The task is to find, among 8 crystals of space group Cm that contain phosphorus, one with a minimum direct gap of 0.93 eV, give or take 0.05 eV. Each candidate is calculated in turn with LDA in GPAW 26.7.0. Before these calculations, the structures had already been relaxed with PBE.

The following table lists the known mean atomic mass of each candidate:

| candidate | mean atomic mass (u) |
|---|---|
| Al5InP6 | 36.30 |
| GaInP2 | 61.62 |
| Ga4B3P7 | 37.72 |
| AlGa4P5 | 46.07 |
| Al6Sb2As3P | 55.10 |
| Al4SbAsP2 | 45.82 |
| Al5GaAsP5 | 36.20 |
| AlGa3As3P | 61.49 |

Earlier results for crystals of space group Cm that contain phosphorus show a pattern. Those with a higher mean atomic mass mostly have a smaller minimum direct gap. That helps steer the search.

1. Starting with AlGa4P5, we get 1.67 eV.
2. This is above the target. A candidate with a higher mean atomic mass should help, and GaInP2 has one, at 61.62 u. Its result is 0.55 eV.
3. Drawing a straight line through the last two results suggests a mean atomic mass of about 56.34 u. Next is Al6Sb2As3P, which comes nearest with 55.10 u. It returns 0.87 eV.

What the search needed was a crystal with a mean atomic mass between 46.07 u and 55.10 u. Both the results so far and the rule guiding the search point to that range. Among the candidates not yet tried, none lies inside it. Al6Sb2As3P came nearest, with 0.87 eV.